### Which of the crystals of two elements has the wanted minimum optical phonon frequency: work so far

Using PBE in Quantum ESPRESSO, we calculate the minimum optical phonon frequency of 10 crystals of two elements one at a time until we find one at 153.74 cm⁻¹, within 4.00 cm⁻¹. Below are the values of volume per atom for all candidates, as obtained in earlier calculations.

| candidate | volume per atom (Å³) |
|---|---|
| Li3Sb (P6_3/mmc) | 19.732 |
| Hf2Cd (I4/mmm) | 21.996 |
| YF3 (ReO3 type) | 20.974 |
| ZnTe (P6_422) | 26.528 |
| LiPt3 (Cu3Au type) | 14.536 |
| GaN (wurtzite) | 11.750 |
| ZrHf3 (P-6m2) | 22.749 |
| CO2 (P4_32_12) | 7.816 |
| AlCl3 (P321) | 22.223 |
| Ti3Sn (Cu3Au type) | 18.086 |

Within crystals of two elements, earlier results link a larger volume per atom to a lower minimum optical phonon frequency in most cases. This relation shapes the choice of candidates.

The search begins with ZrHf3, with a minimum optical phonon frequency of 53.16 cm⁻¹. This falls short of the target. A candidate with a smaller volume per atom is needed, and GaN, with a volume per atom of 11.750 Å³, gives 136.01 cm⁻¹. Drawing a straight line through the last two results, we expect the target at a volume per atom of roughly 9.396 Å³. CO2, with 7.816 Å³, is the nearest remaining candidate and gives 151.98 cm⁻¹. This is within the tolerance, so this crystal is the one sought.